Finding the biaxial strain in the (100) plane that gives K3TaNb2O9 (Amm2) the wanted volume per atom

This search looks for the biaxial strain in the (100) plane that gives K3TaNb2O9 (Amm2) a volume per atom of 14.40 Å³, within 0.05 Å³. All runs use MACE-MPA-0 in MACE. Runs can only be done at the following settings: 0, +1.5, +3 and +4.5 %.

We start at 0 % and get 13.52 Å³. Running +1.5 % next gives 13.83 Å³. The choice of side comes from the fact that stretching a crystal usually gives it more volume, and the value before it was too low.

A straight line through the last two runs reaches the target at about +4.3 %. The nearest available setting is +4.5 %, which gives 14.43 Å³. With that, the result is inside the tolerance and no further runs are needed.

Every run from the steps above, in order:

| strain (%) | volume per atom (Å³) |
|---|---|
| 0 | 13.52 |
| 1.5 | 13.83 |
| 4.5 | 14.43 |